Our aim was to find a candidate among 10 point defects in crystals that contain arsenic with a change in volume per atom within 0.10 % of -3.72 %. The calculations were done one crystal at a time in the unnamed code with r2SCAN.

From earlier calculations we already know the distance to the site's neighbours for every candidate. These values are shown here:

| candidate | crystal structure | defect | mean distance to neighbours (Å) |
|---|---|---|---|
| Nb3AsP2 | C2 | Se-doped, cell of 36 atoms | 2.61 |
| Ga5InBAs7 | R3m | 20% Be | 2.33 |
| Ga4SbAsP2 | Amm2 | Si-doped, cell of 32 atoms | 2.42 |
| Al2In3SbAs4 | Cm | Pb-doped, cell of 30 atoms | 2.79 |
| Al6Sb3As2P | P3m1 | Si-doped, cell of 48 atoms | 2.42 |
| In7As4P3 | R3 | Ge-doped, cell of 28 atoms | 2.60 |
| Al2Ga4Sb5As | P3m1 | Te-doped, cell of 48 atoms | 2.76 |
| ZrPd7As2 | I4/mmm | Pt-doped, cell of 30 atoms | 2.84 |
| Al2CuAsSe2 | I-4m2 | Br-doped, cell of 30 atoms | 2.73 |
| Nb4As3P | Cm | C-doped, cell of 48 atoms | 2.41 |

Previous results for point defects in crystals that contain arsenic suggest that the distance to the site's neighbours and the change in volume per atom tend to rise together: a larger distance to the site's neighbours mostly means a larger change in volume per atom. We let this guide our choice.

For Te-doped Al2Ga4Sb5As, our first candidate, we get a change in volume per atom of 0.74 %. This is too high, so next we tried a crystal with a smaller distance to the site's neighbours: Ga5InBAs7 with 20% Be, whose distance to the site's neighbours is 2.33 Å. It gives -3.72 %. This crystal fits the target of -3.72 %, and the search ends after two runs.